Looking among crystals that contain oxygen for one with the wanted volume per atom

Which of these 11 crystals that contain oxygen has a volume per atom of 9.5 Å³, within 0.2 Å³? To find out, I calculate the volume per atom for one candidate at a time with PBEsol in VASP.

We already know the mean atomic mass of all the candidates. They are listed here:

| candidate | structure | mean atomic mass (u) |
|---|---|---|
| AgSbTeO | P3m1 | 93 |
| VWO4 | P2_1 | 50 |
| BaSrW2O6 | P4/mmm | 69 |
| TaAsO4 | Pmn2_1 | 53 |
| YbSiCO | P3m1 | 57 |
| Zr6SnPbO8F12 | F-43m | 44 |
| Zr2HfTiSO7 | C2 | 46 |
| LaYFe2O6 | I-42m | 44 |
| NaHO | R3m | 13 |
| HfTi2O6 | P-3m1 | 41 |
| SiGeO4 | Pmn2_1 | 27 |

For crystals that contain oxygen, earlier results suggest that the mean atomic mass and the volume per atom mostly rise together: a higher mean atomic mass tends to mean a larger volume per atom. I chose the candidates with this in mind.

1. First came SiGeO4. Its volume per atom came out at 8.6 Å³.
2. Too low, so the search moved to a higher mean atomic mass. The next candidate, HfTi2O6 with 41 u, gave 9.6 Å³.

That matches the target of 9.5 Å³ within the tolerance, so this is the crystal I was looking for. It took two runs to find it.